# Which biaxial strain in the (0001) plane gives the wanted density for SiGe (P3m1)

The density of SiGe (P3m1) should come to 3.90 g/cm³, within 0.01 g/cm³. I searched for the biaxial strain in the (0001) plane that does this, using PET-OMAD-S in UPET. Keep in mind that the settings are limited to -0.75, 0, +0.75 and +1.5 %.

The starting point was 0 %, which gave 3.94 g/cm³.

The value is too high. From physics, stretching a crystal usually lowers its density. So the next run uses +0.75 %. The result is 3.90 g/cm³. This lies within the tolerance of the target. The search took two runs.